### Searching crystals of space group Cmmm for a target density

The density should be 1.98 g/cm³, within 0.30 g/cm³. Candidates: 9 crystals of space group Cmmm, calculated in turn with r2SCAN+rVV10 in VASP 6.6.1. The table lists the mean atomic mass, known beforehand, for each candidate.

| candidate | mean atomic mass (u) |
|---|---|
| MgBeC4 | 13.56 |
| BaSrHf2O6 | 67.79 |
| Sc3GaN4 | 32.58 |
| AlAuH4 | 38.00 |
| NbW | 138.37 |
| Sc3InN4 | 38.21 |
| GaAuH4 | 45.12 |
| Sc3AlN4 | 27.23 |
| HfTa2NbC4 | 85.17 |

Earlier results for crystals of space group Cmmm show that those with a higher mean atomic mass mostly have a higher density. This guides the choice of the next candidate.

First candidate: BaSrHf2O6, density 8.04 g/cm³. To bring the value down, Sc3AlN4 is chosen for its lower mean atomic mass (27.23 u). Result: 4.24 g/cm³. Above target. Next is MgBeC4, with a lower mean atomic mass of 13.56 u: 2.02 g/cm³. The result is close enough to 1.98 g/cm³, and the search ends with this crystal.